To find the biaxial strain in the (100) plane that gives KNbCuN2 (P-4m2) a density of 4.31 g/cm³ (within 0.01 g/cm³), we ran a series of PET-MAD-S 1.6 calculations in UPET. For this question, the choice is limited to -0.8, 0, +0.8 and +1.6 %, since those are the only settings at which runs are possible.

Run 1 is at 0 % and yields 4.34 g/cm³. At this point the result is too high. It is known that stretching a crystal usually lowers its density. Following that, the next run uses +1.6 %, and the value there is 4.27 g/cm³. A linear estimate from the last two runs puts the target near +0.69 %. We run at +0.8 %, the closest available setting, and get 4.31 g/cm³. This is acceptably close to the target of 4.31 g/cm³, so the search is complete.